At which biaxial strain in the plane normal to [001] does the volume per atom of GaP (zinc blende) come to 20.56 Å³? The tolerance is 0.01 Å³. To answer this, I ran PBEsol calculations in the unnamed plane-wave code. We were limited to runs at -1.36, 0, +2.07, +2.22 and +3.58 %.

The first run, at 0 %, gives 20.11 Å³.

So far the result is too low. Since stretching a crystal usually gives it more volume, the next setting should be +2.07 %. The run with +2.07 % gives 20.56 Å³. This value is close enough to 20.56 Å³. No further runs are needed.